# Finding a target mean nearest-neighbour distance for MoSnTe2S2 (P-6m2) by varying the pressure

At which pressure does the mean nearest-neighbour distance of MoSnTe2S2 (P-6m2) reach 2.684 Å, within 0.002 Å? We answer this with calculations using rev-vdW-DF2 in VASP. Runs are available at 0, 1.5, 3, 4.5 and 6 GPa and at no other settings.

A first calculation at 4.5 GPa yields 2.661 Å. A value that is too low can be corrected with some basic physics: pressure usually brings the atoms closer together. So we move to 3 GPa. This gives 2.669 Å. Drawing a straight line through the last two results, we expect the target near 0.2 GPa. We run at 0 GPa, the closest setting we can use, and get 2.687 Å. With the target between the runs at 0 GPa and 3 GPa, the natural next step is 1.5 GPa. There we obtain 2.678 Å. The search ends without a match. The settings 0 GPa and 1.5 GPa sit next to each other, and the target of 2.684 Å falls between their results, yet both miss the tolerance. Of the two, 0 GPa comes closest with 2.687 Å. If we draw a straight line between the two results, it meets the target at roughly 0.5 GPa.